Tuning the in-plane stress of AlFe2B2 (Cmmm) through the biaxial strain in the (001) plane

The aim of this part of the work was to locate the biaxial strain in the (001) plane for which the in-plane stress of AlFe2B2 (Cmmm) equals 6.6 GPa within a tolerance of 0.7 GPa. The calculations were carried out with PBE in VASP 6.6.1. Since runs are possible only at -1.6, -0.8, +0.8 and +1.6 %, the answer is restricted to these values.

The first calculation, at +0.8 %, gives 3.4 GPa.

It is known that more stretching needs more tensile stress. As the current result was too low, this pointed to +1.6 % as the next setting, and the run there gave 6.7 GPa. This is close enough to the target of 6.6 GPa to fall within the tolerance, which ended the search.